Goal: among 13 films with (001) faces, find one whose ionisation energy is 7.86 eV, allowing 0.20 eV either way. We run HSE06@PBE in GPAW 26.7.0 for one candidate at a time. We relaxed the structures with PBEsol first and then ran the calculations on them.

Earlier calculations give the band gap for each candidate:

| candidate | crystal structure | film | band gap (eV) |
|---|---|---|---|
| CaMgO4(001) | P2_1/c | 5.2 Å | 4.963 |
| SrWO4(001) | I4_1/a | 11.8 Å | 6.254 |
| BaCl2(001) | Pnma | 14.0 Å | 6.433 |
| LiI(001) | rock salt | 8.9 Å | 5.173 |
| TlHgSe(001) | – | 7 Å, Tl at the surface | 0.953 |
| KF(001) | rock salt | 10.6 Å | 7.162 |
| Si(001) | diamond | 4.1 Å, H-capped | 2.974 |
| AlGaO3(001) | C2/m | 5.6 Å | 3.911 |
| C(001) | Ia-3 | 4.5 Å, H-capped | 3.649 |
| RbAuTe(001) | Pmma | 14.4 Å | 1.458 |
| CaSeO4(001) | I4_1/a | 8.7 Å | 5.571 |
| GeO2(001) | Pbcn | 7.2 Å | 3.822 |
| GaN(001) | rock salt | 12.7 Å | 1.192 |

Earlier results for films with (001) faces show that those with a larger band gap mostly have a higher ionisation energy. We use that to pick the next candidate. First up is C(001), with an ionisation energy of 4.57 eV. The result is below the target, so we move to a larger band gap and try BaCl2(001), at 6.433 eV. It gives 7.60 eV. Too low, so the next candidate should have a larger band gap. We take KF(001) (7.162 eV) and get 7.83 eV. This is close enough to the target of 7.86 eV, so the search ends with this crystal after three runs.